Selection of crystals of space group P6_3/mmc by density

Which of 11 crystals of space group P6_3/mmc has a density of 6.5 g/cm³, within 0.3 g/cm³? The density is calculated for one candidate at a time with optB86b-vdW in VASP 6.6.1. The mean atomic mass of each candidate is already known and listed below.

```json
[
  {"candidate": "Na3As", "mean atomic mass (u)": 36},
  {"candidate": "GeC", "mean atomic mass (u)": 42},
  {"candidate": "MgZn2", "mean atomic mass (u)": 52},
  {"candidate": "WTe2", "mean atomic mass (u)": 146},
  {"candidate": "TaSe2", "mean atomic mass (u)": 113},
  {"candidate": "Na2MgSn", "mean atomic mass (u)": 47},
  {"candidate": "SiC", "mean atomic mass (u)": 20},
  {"candidate": "Ag", "mean atomic mass (u)": 108},
  {"candidate": "InAg2", "mean atomic mass (u)": 110},
  {"candidate": "Sn", "mean atomic mass (u)": 119},
  {"candidate": "SnC", "mean atomic mass (u)": 65}
]
```

Among crystals of space group P6_3/mmc, those with a higher mean atomic mass mostly have a higher density. The search uses this as a guide.

The first candidate is SiC. Its density comes out at 2.0 g/cm³. Too low. SnC is chosen next for its higher mean atomic mass of 65 u. The result is 4.8 g/cm³. The result is below the target. The next candidate should have a higher mean atomic mass. Ag, at 108 u, gives 10.5 g/cm³. Search closed without a match after three runs. The results so far and the search rule put the wanted mean atomic mass between 65 u and 108 u. No untried candidate has a mean atomic mass in that interval. The closest result was that of SnC, at 4.8 g/cm³.